The question is which biaxial strain in the (001) plane brings the Fermi velocity of Zn3Ga (Immm) to 13.188 ×10⁵ m/s, within 0.010 ×10⁵ m/s. It is answered with LDA in SIESTA 5.4.2. The crystal structures were relaxed with PBE before these calculations. The data set covers -1, 0, +1 and +2 % and no other settings.

Run 1 is at +1 %. The result is 13.047 ×10⁵ m/s. This is below the target, and the direction is not yet known. The next run is at -1 % and gives 13.214 ×10⁵ m/s.

The results at -1 % and +1 % bracket the target. We run at 0 %, which lies between them, and get 13.190 ×10⁵ m/s. The target is met within the tolerance. The search ends after three runs.